# Finding the pressure that gives CrW3O12 (Cm) a chosen lattice parameter b

Using PET-OMat-S in UPET 0.3.1, we look for the pressure at which CrW3O12 (Cm) reaches a lattice parameter b of 10.49 Å, allowing a deviation of 0.02 Å. The calculations can only be run at the following settings: 0, 10, 15 and 20 GPa.

The search begins at 0 GPa, where the value is 10.84 Å. Our current result is too high. We know from physics that pressure usually shortens the lattice parameters. This points to 15 GPa as the next setting, and the calculation gives 10.56 Å.

A straight line through the last two runs reaches the target at about 18.8 GPa. The nearest setting available is 20 GPa, which gives 10.49 Å. This agrees with the target within the tolerance, which concludes the search.